### Which of the crystals of space group R3 that contain oxygen has the wanted band gap

Among 10 crystals of space group R3 that contain oxygen, which one has a band gap of 2.750 eV to within 0.100 eV? We calculate the band gap with RPBE in VASP, taking one candidate at a time. These calculations start from structures relaxed with PBE, not with the method used for the properties themselves. The mean atomic mass of each candidate is already known and is listed in the table below.

| candidate | mean atomic mass (u) |
|---|---|
| Ti3InO6 | 35 |
| AlGaIn2O6 | 42 |
| GaIn3O6 | 51 |
| TiIn3O6 | 49 |
| Mg2TiGeO6 | 27 |
| Zn4SiGeSn2O12 | 40 |
| Mg2TiSiO6 | 22 |
| Mg4Ti2SiGeO12 | 24 |
| NaLiNb2O6 | 31 |
| KLiNb2O6 | 33 |

To guide the choice, we rely on earlier results for crystals of space group R3 that contain oxygen: in these, a higher mean atomic mass is mostly found together with a smaller band gap.

1. We begin with NaLiNb2O6, whose band gap comes out at 3.217 eV.
2. To bring the value down, the next candidate is Ti3InO6, with a higher mean atomic mass, namely 35 u. Its result is 0.000 eV.
3. From a straight line through the two latest results, the target should be near a mean atomic mass of 32 u. The nearest candidate left is KLiNb2O6, at 33 u, with a result of 2.694 eV.

This crystal therefore meets the target of 2.750 eV within the tolerance, and the search ends after three runs.